This part of the data set records a search for the strain along [0001] under uniaxial stress that brings the mean nearest-neighbour distance of TaNb2C3 (R32) to 2.273 Å, to within 0.001 Å, using calculations with PBEsol in the unnamed code. Runs can be carried out at -1.5, 0, +1.5 and +3 % and at no other settings.

A first calculation at 0 % returns 2.253 Å. The result up to here was too low. Given that stretching a crystal usually moves its atoms apart, the appropriate next setting was +1.5 %, and it gave 2.263 Å. A linear estimate from the last two runs places the target near +3.0 %, so the next run is made at the nearest available setting, +3 %. It yields 2.274 Å. This is within the tolerance of the target, so the search ended here after three runs.

The following table records each of the runs described above, kept in the order in which they were made.

| strain (%) | mean nearest-neighbour distance (Å) |
|---|---|
| 0 | 2.253 |
| 1.5 | 2.263 |
| 3 | 2.274 |